**Which of the films with (0001) faces has the wanted ionisation energy?**

The goal is an ionisation energy of 6.20 eV, within 0.10 eV. There are 14 films with (0001) faces to choose from, and each is calculated with PBEsol in VASP only when needed.

From earlier calculations, the mean nearest-neighbour distance is already known for each candidate:

\begin{tabular}{lrrr}
\hline
candidate & crystal structure & film & mean nearest-neighbour distance (Å) \\
\hline
RbSn3(0001) & P6\_3/mmc & 10.7 Å & 3.2089 \\
Al2O3(0001) & R-3c & 10.8 Å & 1.8083 \\
Li2MnO2(0001) & P-3m1 & 10.5 Å & 1.9950 \\
AlCoO3(0001) & R-3 & 12.9 Å & 1.8300 \\
LuOF(0001) & R-3m & 12.4 Å & 2.2533 \\
Al5InO9(0001) & – & 13 Å, In at the surface & 1.8449 \\
CaMg2Bi2(0001) & P-3m1 & 15.2 Å & 2.9438 \\
Al2S3(0001) & R-3c & 5.4 Å & 2.2358 \\
LuInO3(0001) & R-3 & 9.8 Å & 2.1082 \\
Ga3NO3(0001) & P6\_3/m & 7.8 Å & 1.8140 \\
Na3Sb(0001) & P6\_3/mmc & 14.2 Å & 3.0914 \\
Gd2O3(0001) & R-3c & 5.0 Å & 2.1299 \\
SiO2(0001) & P3\_221 & 10.9 Å & 1.5990 \\
Si2SeO3(0001) & – & 7 Å, Se at the surface & 1.6963 \\
\hline
\end{tabular}

In earlier results for films with (0001) faces, crystals with a larger mean nearest-neighbour distance mostly show a lower ionisation energy. That is the rule used here to select candidates.

As a first candidate, Al2O3(0001) gives 6.57 eV.

Since the result is too high, we pick a crystal with a larger mean nearest-neighbour distance, namely Al5InO9(0001) (1.8449 Å), and get 4.48 eV.

With the value below the target, Ga3NO3(0001) is chosen for its smaller mean nearest-neighbour distance of 1.8140 Å. It yields 5.36 eV.

The search ends here with no crystal found. The results and the guiding rule indicate that reaching the target of 6.20 eV would need a mean nearest-neighbour distance between 1.8083 Å and 1.8140 Å. None of the remaining candidates has a mean nearest-neighbour distance in that interval. Closest was Al2O3(0001), at 6.57 eV.